# Search over the pressure for a target lattice parameter c in MoSe2 (P6_3/mmc)

The target is a lattice parameter c of 12.35 Å ± 0.04 Å for MoSe2 (P6_3/mmc). The pressure is varied and each setting is evaluated with LDA in CP2K. Calculations are available only at the following settings: 0, 1, 2 and 4 GPa.

The search starts at 0 GPa, giving 12.80 Å. It is known that pressure usually shortens the lattice parameters. As the value so far is too high, the search moves to 1 GPa, which gives 12.61 Å. Taking the last two results as linear gives about 2.4 GPa for the target. The nearest available setting is 2 GPa, with 12.47 Å. Proceeding in the same direction to 4 GPa gives 12.27 Å. The target of 12.35 Å falls between the results of the adjacent settings 2 GPa and 4 GPa, and neither result lies within the tolerance, so no setting qualifies. The best available is 4 GPa, giving 12.27 Å. Interpolating linearly gives an estimate of about 3.2 GPa.